### Finding the pressure that gives AuBiCl4 (Cmmm) a target band gap

We want to find the pressure at which AuBiCl4 (Cmmm) has a band gap of 0.789 eV, to within 0.010 eV, using PBEsol+D3(BJ) in GPAW. These calculations start from structures that had already been relaxed with PBE+D3(BJ). Because runs can only be done at 0, 1.5, 3 and 6 GPa, the question has to be settled at one of these settings.

Starting from 6 GPa, the result is 1.057 eV.

Since the extreme setting we began with gave a value that was too high, the search could only proceed in one direction. Running 3 GPa next gave 0.947 eV.

From a straight line through the previous two points, the target should lie at roughly -1.3 GPa. Running at the nearest setting, 0 GPa, gives 0.791 eV.

That is close enough to the target of 0.789 eV, and no further runs are needed.